Target for this search: a density of 6.2 g/cm³, within 0.3 g/cm³, among 9 crystals that contain vanadium. Candidates are calculated in turn with PET-OMat-S in UPET 0.3.1.

The mean atomic mass is already known for each candidate and is listed below.

| candidate | structure | mean atomic mass (u) |
|---|---|---|
| VIr2W | Imma | 154.8 |
| VNiPt | C2/c | 101.6 |
| V2SiGe3 | Amm2 | 58.0 |
| Ta2NbVO10 | Cm | 47.6 |
| Ta2VMo3 | P4/mmm | 116.8 |
| Mg2VO3 | Immm | 24.6 |
| Ti2VGeO8 | Cmm2 | 28.9 |
| VMnB | Fmmm | 38.9 |
| V3CrO6 | R3 | 30.1 |

The choice of candidates draws on earlier results for crystals that contain vanadium, in which those with a higher mean atomic mass mostly show a higher density.

For the first candidate, VIr2W, the density comes out at 17.5 g/cm³. Since the result is too high, VMnB is chosen next for its lower mean atomic mass of 38.9 u, and it gives 6.8 g/cm³. Joining the last two results by a straight line gives a mean atomic mass of about 32.4 u. V3CrO6, with 30.1 u, is nearest among those left and yields 4.7 g/cm³. With three runs completed, the search comes to an end without finding the wanted crystal. Both the results and the rule behind the search point to a mean atomic mass between 30.1 u and 38.9 u. Among the candidates not yet computed, none has a value in that interval. The best result remains VMnB's, with 6.8 g/cm³.